The biaxial strain in the (001) plane at which TaWN2 (Cm) attains a chosen volume per atom

For TaWN2 (Cm), we searched for the biaxial strain in the (001) plane that brings the volume per atom to 12.122 Å³, allowing a deviation of 0.020 Å³, using r2SCAN as implemented in VASP. Runs are available at -1.6, -0.8, 0, +0.8 and +1.6 % and at no other settings.

A first run at 0 % returns 12.256 Å³. The value so far is too high. Since stretching a crystal usually gives it more volume, the next run moved to −0.8 %, which gave 12.135 Å³. This is within the tolerance of the target value, so the search ends here after two runs.